We want the volume per atom of MoP (P6_3/mmc) at 14.74 Å³, within 0.04 Å³. Calculations with PET-MAD-S 1.6 in UPET tell us which biaxial strain in the (10-10) plane achieves this. We treat the settings as a discrete list: -1.5, 0, +1.5 and +3 %. A run at any value outside this list is not possible.

We start with 0 % and obtain 14.42 Å³.

The last value is too low, and stretching a crystal usually gives it more volume. So we step to +1.5 %, where the calculation returns 14.72 Å³. That value lies close enough to the target, 14.74 Å³, and we stop after two runs.